Which of 10 bismuth-doped crystals has a change in volume per atom of 3.83 %, within 0.10 %? The change in volume per atom is calculated for one candidate at a time with PBEsol in VASP.

The table below gives the distance to the site's neighbours of each candidate, taken from earlier calculations.

```
candidate   crystal structure                      defect  mean distance to neighbours (Å)
Zn4SeS3                  Pmm2  Bi-doped, cell of 32 atoms                            2.607
TiMoN2                  P-6m2  Bi-doped, cell of 36 atoms                            2.365
ZnCd2HgTe4               P3m1  Bi-doped, cell of 32 atoms                            2.768
Si3Sn2C5                  R3m  Bi-doped, cell of 30 atoms                            2.306
Ba2HfTiO6               Fm-3m  Bi-doped, cell of 40 atoms                            2.137
SrAgSF                 P4/nmm  Bi-doped, cell of 32 atoms                            2.672
Ge3Sn3N8                  P-6  Bi-doped, cell of 28 atoms                            2.177
TaNbN                    P3m1  Bi-doped, cell of 27 atoms                            2.555
Ba2SnO4                I4/mmm  Bi-doped, cell of 35 atoms                            2.195
Ta2WMo2C5                P3m1  Bi-doped, cell of 40 atoms                            2.415
```

In bismuth-doped crystals, distance to the site's neighbours and change in volume per atom mostly move in opposite directions, according to earlier results. So a larger distance to the site's neighbours points to a smaller change in volume per atom. This guides the choice.

The first candidate is Bi-doped Zn4SeS3. Its change in volume per atom comes out at 2.08 %. The result is below the target, so a crystal with a smaller distance to the site's neighbours comes next. This is Bi-doped Si3Sn2C5, with 2.306 Å. Its result is 3.88 %. This crystal matches the target. The search ends after two runs.